Among 9 crystals of space group R-3m, I looked for one with a maximum atomic spin moment of 2.80 μB within 0.20 μB, calculating the maximum atomic spin moment with PBE+U in VASP 6.6.1 for one candidate at a time. The volume per atom of every candidate is known from earlier calculations and is given in the following table.

```
candidate	volume per atom (Å³)
Co3Cu2MoO8	11.07
Na5CoF8	14.75
Eu3Pt7C2	17.45
Ba2VTeO6	14.96
Gd3Al7Ag2	19.94
Eu2Mn6Ga3Co8	14.46
Cs2Fe3SnF12	18.08
Gd6Ti2B5	21.95
CoAg5F8	16.74
```

Within crystals of space group R-3m, earlier calculations show that the maximum atomic spin moment mostly rises together with the volume per atom, such that a larger volume per atom means a larger maximum atomic spin moment. The search followed this trend.

My first calculation was for Gd6Ti2B5, giving 7.00 μB. The value exceeds the target. I therefore chose a candidate with a smaller volume per atom, namely Ba2VTeO6 (14.96 Å³), and obtained 2.64 μB. With this result inside the tolerance, I identified this crystal as the one sought.